For MgZnO2 (P3m1), the effective hole mass depends on biaxial strain in the (0001) plane. Which value gives 0.868 mₑ, within 0.005 mₑ? PBE calculations in SIESTA decide. We may pick from -1.5, 0, +1.5 and +3 %. No other setting can be run.

We start at 0 %. The result is 0.857 mₑ. The result is too low. One run says nothing about direction. So +3 % is tried. The result is 1.047 mₑ. Between 0 % and +3 % the target is crossed. So the next run is at +1.5 %. It gives 0.880 mₑ. Between 0 % and +1.5 % lies the target, 0.868 mₑ. These two settings are neighbours. Yet neither result is within the tolerance. The nearer one is 0 %, giving 0.857 mₑ. Drawing a straight line between them, the target is reached at about +0.7 %.